Task: determine the biaxial strain in the (0001) plane for which the mean nearest-neighbour distance of ScFeBi2O6 (R3) equals 2.0967 Å to within 0.0007 Å, using PET-OMat-S calculations in UPET. The runs are restricted to 0, +0.75, +1.5 and +2.25 %, and no other settings are available.

We start at +2.25 % and obtain 2.1015 Å. At present the value is too high. It is known that stretching a crystal usually moves its atoms apart, so the search moves to +1.5 %. This gives 2.0983 Å. The last step went the right way but not far enough, so we go on to +0.75 %. It gives 2.0946 Å. The target of 2.0967 Å falls between the results for +0.75 % and +1.5 %, which are adjacent settings, yet neither result is within the tolerance. We therefore report the closest, +1.5 %, at 2.0983 Å. Linear interpolation between the two places the target at roughly +1.18 %.